Among 14 crystals that contain ruthenium, the aim was a formation energy of -0.520 eV/atom to within 0.090 eV/atom. Each candidate was calculated in turn with PBEsol in the unnamed plane-wave code. Values of mean nearest-neighbour distance for all candidates were already available from earlier calculations:

| candidate | mean nearest-neighbour distance (Å) |
|---|---|
| Co3Ni3Ru2 (P-4m2) | 2.50 |
| Al3Ru4Mo (I4/mmm) | 2.59 |
| Sc2TaNbRu4 (P4/mmm) | 2.72 |
| FeRuSb2O6 (R3) | 2.02 |
| LaRu2Si2 (I4/mmm) | 2.54 |
| ZrRuPb2O6 (Fm-3m) | 2.15 |
| TaNbRuO6 (C2/m) | 1.98 |
| LaSc2RuO6 (R3) | 2.06 |
| VFeRu2 (Heusler) | 2.56 |
| TaNb2Ru3 (P4/mmm) | 2.70 |
| PtRu2 (P-62m) | 2.67 |
| NiRu2Si6 (I4/mmm) | 2.38 |
| ZrRuN2 (P4/mmm) | 2.20 |
| CrCoRuSi (F-43m) | 2.48 |

Earlier results for crystals that contain ruthenium showed that those with a larger mean nearest-neighbour distance mostly had a higher formation energy, and this guided the choice. The first candidate was TaNb2Ru3, with a formation energy of -0.225 eV/atom. Since the result was too high, we chose Al3Ru4Mo, with a smaller mean nearest-neighbour distance of 2.59 Å. It gave -0.545 eV/atom. That matched the target of -0.520 eV/atom, so the search stopped after two runs.